## A screen of crystals with the Heusler structure by Debye temperature

The runs below search 10 crystals with the Heusler structure for one whose Debye temperature is 463.24 K, allowing 10.00 K either way. Each run covers one candidate and uses HSE06 in the unnamed plane-wave code. The table below lists the mean nearest-neighbour distance of each candidate, taken from earlier calculations.

```
candidate,mean nearest-neighbour distance (Å)
TiTaW2,2.77
TaW2Mo,2.76
MgScCu2,2.78
FeCo2Pb,2.66
GaFeCo2,2.50
LiIr2Si,2.49
Al2CoNi,2.49
FeCo2Ge,2.48
V2FeMo,2.55
Al2NiCu,2.52
```

Among crystals with the Heusler structure, earlier results suggest that the Debye temperature mostly falls as the mean nearest-neighbour distance rises. The search uses this to choose the next candidate. The search begins with GaFeCo2, which gives 400.41 K. That is below the target. The next candidate therefore has a smaller mean nearest-neighbour distance: LiIr2Si, at 2.49 Å, which gives 464.36 K. With this result the search is complete. It took two runs in total.